**Tuning the density of Si4SnC5 (P3m1) by varying the biaxial strain in the (0001) plane**

Using VASP 6.6.1 with PBE, we search for the biaxial strain in the (0001) plane at which the density of Si4SnC5 (P3m1) equals 4.29 g/cm³ within 0.02 g/cm³. Calculations can only be run at the following settings: -3.6, -2.4, -1.2 and 0 %.

Starting at 0 %, we obtain 4.17 g/cm³. At this stage the value is too low. We know that stretching a crystal usually lowers its density, so we move to −1.2 % and obtain 4.26 g/cm³. Not far enough yet, so the next run goes further, to −3.6 %. The result is 4.44 g/cm³. With the target bracketed by the runs at −3.6 % and −1.2 %, the next choice is −2.4 %. This gives 4.35 g/cm³. Although 4.29 g/cm³ falls between the results for −2.4 % and −1.2 %, neither is close enough, and there is no setting between them to try. We therefore report −1.2 %, at 4.26 g/cm³, as the closest. Interpolating linearly between the two suggests the target would be reached at about −1.6 %.